This search covers 11 crystals of four elements. The aim is a minimum direct gap of 0.41 eV, within 0.10 eV, calculated with PBEsol in the unnamed code, one crystal after another.

Below, the table gives each candidate with its volume per atom from earlier calculations.

| candidate | volume per atom (Å³) |
|---|---|
| Ta2ZnCdO7 (Imma) | 12.311 |
| ZnCd2HgS4 (Cm) | 21.879 |
| RbKNb2O6 (R3m) | 13.126 |
| Cd4HgTe4Se (Imm2) | 32.991 |
| HfTi2Pb3O9 (Cmmm) | 12.732 |
| TaNbBi2O8 (P2) | 13.114 |
| Ba2ScTaO6 (P4/mmm) | 13.774 |
| Tl2HgSiTe4 (I-42m) | 30.265 |
| Ba2TaGaO6 (Fm-3m) | 12.939 |
| Y2TaNbO8 (C2) | 12.073 |
| SiBPN4 (R3) | 11.818 |

For crystals of four elements, earlier results link a larger volume per atom to a smaller minimum direct gap in most cases. That guides which candidate comes next. First candidate: TaNbBi2O8. Its minimum direct gap comes out at 2.39 eV. Too high. We pick ZnCd2HgS4 with a larger volume per atom of 21.879 Å³ and obtain 0.34 eV. This crystal fits 0.41 eV, so the search closes after two runs.